I want the ionisation energy of PtSnSe4 (single layer) to come to 5.51 eV, within 0.01 eV, and I search for the biaxial strain in its plane that achieves this with PBEsol calculations in GPAW. Runs are available at 0, +0.75, +1.5 and +2.25 % and at no other setting.

At 0 %, the first result is 5.45 eV. Because the first setting was already the last one available in its direction, a value that is too low leaves me with one side to search. I pick +1.5 % and obtain 5.56 eV. Drawing a straight line through the last two results, I expect the target near +0.82 %. I run the closest available setting, +0.75 %, and get 5.51 eV. The result lies within the tolerance, so I am done after three runs.